Task: find the strain along [0001] under uniaxial stress that brings the effective hole mass of La2SO2 (P-3m1) to 1.37 mₑ (tolerance 0.02 mₑ). Method: PBEsol, program: VASP 6.6.1. Runs can be carried out at -2.4, -1.2, 0, +1.2 and +2.4 % and at no other setting.

First run: 0 %, result 1.55 mₑ. Too high, direction unknown. Second run at +1.2 %: 1.45 mₑ.

A straight line through the last two runs reaches the target at about +2.2 %. The nearest available setting is +2.4 %, which gives 1.36 mₑ. The tolerance is met, so no further run is needed.